Sought is the pressure at which ZnGaHgSb2 (P2/m) has a lattice parameter c of 7.253 Å (within 0.008 Å). Calculations with PBE in VASP 6.6.1 are used for this. Runs can be performed at the following settings only: 0, 2, 4 and 8 GPa.

A starting run at 0 GPa yields 7.402 Å.

It is known that pressure usually shortens the lattice parameters. With the current value too high, the search was therefore moved to 2 GPa, which gave 7.278 Å.

The last step went the right way but not far enough, so 4 GPa is tried next. It gives 7.259 Å.

The target of 7.253 Å is reached within the tolerance. No further settings were tried.